Finding a suitable ionisation energy among films that contain selenium

Among 10 films that contain selenium, we search for one whose ionisation energy equals 4.14 eV to within 0.09 eV. Each candidate is calculated in turn with r2SCAN in GPAW.

The mean nearest-neighbour distance of every candidate is already known from earlier calculations and is collected below.

```
candidate        crystal structure    film  mean nearest-neighbour distance (Å)
Cd2SeS(100)                 Pmn2_1   6.3 Å                               2.5179
PbSe(001)                rock salt  12.4 Å                               2.8517
Cd2TeSe(100)                Pmn2_1   4.4 Å                               2.6257
Na4SeS(101)                 P4/mmm  11.5 Å                               2.8393
ZnSe(10-10)               wurtzite  14.0 Å                               2.4056
CuGeAsSe(11-20)                R3m   7.9 Å                               2.3743
SnSe(001)                rock salt   9.0 Å                               2.8954
LiGaSe2(110)                 I-42d   4.2 Å                               2.4714
MgSe(11-20)               wurtzite   4.2 Å                               2.4993
CdPbSeS(11-20)                P3m1   4.1 Å                               2.6956
```

Earlier results give a useful pointer here: among films that contain selenium, those with a larger mean nearest-neighbour distance tend, in most cases, to have a lower ionisation energy.

A first calculation on CuGeAsSe(11-20) yields 5.17 eV. Being above the target, this result leads us to Cd2TeSe(100), which has a larger mean nearest-neighbour distance of 2.6257 Å. The calculation returns 5.95 eV. The value for Cd2TeSe(100) went away from the target rather than toward it. Clearly the mean nearest-neighbour distance is not the whole story, and the search continues. As the value is too high, the next candidate should have a larger mean nearest-neighbour distance. For SnSe(001), with 2.8954 Å, the calculation gives 4.16 eV. This crystal is therefore the one being looked for, and the search stops.